At which biaxial strain in the (0001) plane does GeC (wurtzite) have a volume per atom of 11.87 Å³, within 0.02 Å³? Calculations with PET-OMat-S in UPET provide the answer. We cannot choose the setting freely, because runs are possible only at -2.25, -1.5, -0.75 and 0 %.

A first calculation at 0 % yields 12.21 Å³. Our current result is too high. We know from physics that stretching a crystal usually gives it more volume. This points to −0.75 % as the next setting, and the calculation gives 12.04 Å³.

The linear estimate from the last two runs is about −1.50 %. The nearest available setting is −1.5 %, and there the value is 11.88 Å³. This is within the tolerance of the target, so the search ends here.